The aim is to find the biaxial strain in the (0001) plane that gives MgGeN2 (P3m1) a band gap of 0.17 eV, within 0.01 eV. This is worked out with a series of calculations using PBE in Quantum ESPRESSO. The crystal structures were relaxed beforehand with PBEsol, a different method from the one used for these values. Runs are possible at -2, -1, 0 and +1 %, and at no other settings.

The first run, at 0 %, gives 0.27 eV. The value is above the target, and it is not yet clear which way the setting should change. At -2 % the result is 0.46 eV. On a straight line through the last two points, the target sits at about +1.1 %. The closest setting available is +1 %, with a result of 0.17 eV. This meets the target of 0.17 eV within the tolerance, so no further runs are needed. In all, the search took three runs.